The aim of this search is a maximum gap near the Fermi level of 3.9 eV within 0.2 eV among 11 aluminium-doped crystals that contain oxygen. The maximum gap near the Fermi level of each candidate was calculated individually with PBEsol in the unnamed plane-wave code. The change in volume per atom of each candidate is known from earlier calculations and is listed below.

```json
[
  {"candidate": "Pt2Bi2O7", "crystal structure": "Fd-3m", "defect": "Al-doped, cell of 44 atoms", "change in volume (%)": -1.34},
  {"candidate": "Bi2SeO2", "crystal structure": "I4/mmm", "defect": "Al-doped, cell of 25 atoms", "change in volume (%)": -1.05},
  {"candidate": "GaBiTeO6", "crystal structure": "P312", "defect": "Al-doped, cell of 54 atoms", "change in volume (%)": -0.51},
  {"candidate": "SiGe3O8", "crystal structure": "C2", "defect": "Al-doped, cell of 24 atoms", "change in volume (%)": 2.70},
  {"candidate": "GeSnO4", "crystal structure": "Pc", "defect": "Al-doped, cell of 24 atoms", "change in volume (%)": 4.94},
  {"candidate": "SnSiO4", "crystal structure": "Cmmm", "defect": "Al-doped, cell of 48 atoms", "change in volume (%)": -1.68},
  {"candidate": "MnH4Cl2O2", "crystal structure": "C2/m", "defect": "Al-doped, cell of 36 atoms", "change in volume (%)": -4.24},
  {"candidate": "Mg5Zn2O7", "crystal structure": "C2/m", "defect": "Al-doped, cell of 42 atoms", "change in volume (%)": 0.86},
  {"candidate": "Cd3Cu2Sn3O8", "crystal structure": "C2", "defect": "Al-doped, cell of 32 atoms", "change in volume (%)": -0.30},
  {"candidate": "CO2", "crystal structure": "P3_121", "defect": "Al-doped, cell of 54 atoms", "change in volume (%)": 4.72},
  {"candidate": "HfSiO4", "crystal structure": "P2_1", "defect": "Al-doped, cell of 24 atoms", "change in volume (%)": 5.63}
]
```

For aluminium-doped crystals that contain oxygen, earlier calculations show that the maximum gap near the Fermi level mostly rises with the change in volume per atom: a larger change in volume per atom usually comes with a larger maximum gap near the Fermi level. This guided my choice.

Starting with Al-doped Pt2Bi2O7, I obtain 0.7 eV. To raise the result, I turned to Al-doped CO2, which has a larger change in volume per atom of 4.72 %. Its result is 6.1 eV. Linearly, the last two results suggest a change in volume per atom of roughly 2.25 %. The nearest remaining candidate, Al-doped SiGe3O8 (2.70 %), gives 3.9 eV. This crystal is therefore the one I was looking for.